Among 12 films with (10-10) faces, we search for one with a surface energy of 1.665 J/m² within 0.090 J/m². Candidates are computed one by one using MACE-MPA-0 in MACE 0.3.16.

Earlier calculations give the mean nearest-neighbour distance of each candidate, as listed below.

\begin{tabular}{lrrr}
\hline
candidate & crystal structure & film & mean nearest-neighbour distance (Å) \\
\hline
CrTe(10-10) & NiAs type & 7.2 Å & 2.8234 \\
VN(10-10) & NiAs type & 7.1 Å & 1.9974 \\
MgTe(10-10) & wurtzite & 11.9 Å & 2.7650 \\
Cu3AuSn4(10-10) & P-3m1 & 3.7 Å & 2.6184 \\
Mg3Zn2CdTe6(10-10) & P31m & 6.7 Å & 2.6892 \\
Ta2NbC3(10-10) & P-3m1 & 10.9 Å & 2.1368 \\
MgZnO2(10-10) & R-3m & 4.3 Å & 1.9241 \\
HfTi2N3(10-10) & P-3m1 & 8.0 Å & 2.0416 \\
VP(10-10) & NiAs type & 10.7 Å & 2.3454 \\
Sn3Te2Se(10-10) & P-3m1 & 15.1 Å & 2.9568 \\
Cr2GaC(10-10) & P6\_3/mmc & 9.8 Å & 2.0995 \\
LiCl(10-10) & wurtzite & 3.4 Å & 2.2835 \\
\hline
\end{tabular}

Among films with (10-10) faces, a larger mean nearest-neighbour distance has mostly gone with a lower surface energy in earlier results. The choice of candidates follows this trend. For Ta2NbC3(10-10), the first candidate, the calculated surface energy is 2.937 J/m². Since the value is too high, Cu3AuSn4(10-10) is tried next, having a larger mean nearest-neighbour distance of 2.6184 Å. It yields 0.499 J/m². Following a straight line through the last two results points to a mean nearest-neighbour distance of roughly 2.3881 Å. The nearest candidate, VP(10-10) with 2.3454 Å, gives 1.654 J/m². This crystal is the one sought, and the search ends after three runs.